The task is to find the strain along [001] under uniaxial stress at which the minimum direct gap of SnH5CI3N2 (Amm2) reaches 1.011 eV, within 0.010 eV. Calculations with PBE in VASP answer it. The search is limited to -2.4, -1.2, 0, +1.2 and +2.4 %. Runs cannot be made at any other setting.

At 0 %, the first calculation gives 0.876 eV. The value is too low. With only one run, the right direction is unclear. The second run, at -2.4 %, gives 0.758 eV. The last two runs suggest, on a straight line, a setting of about +2.7 %. The nearest available one is +2.4 %. At +2.4 %, the value is 1.004 eV. This is within the tolerance. The search ends.